For Hf4ZnSi (I422), the strain along [110] under uniaxial stress is sought at which a transverse strain of -0.46 % is obtained, with a tolerance of 0.06 %. All runs were carried out with PET-OMAD-S in UPET 0.3.1. The set of settings for which runs are possible is limited to -2, -1, +1 and +2 %.

The first calculation, at +2 %, gives -0.60 %.

Because a crystal that is stretched in one direction usually shrinks across it, and the current value is too low, the search was moved to +1 %. There, -0.31 % was obtained.

No setting was found within the tolerance. The target, -0.46 %, falls between the values for the neighbouring settings +1 % and +2 %, of which +2 % comes closest with -0.60 %. A straight line between them gives the target at approximately +1.5 %.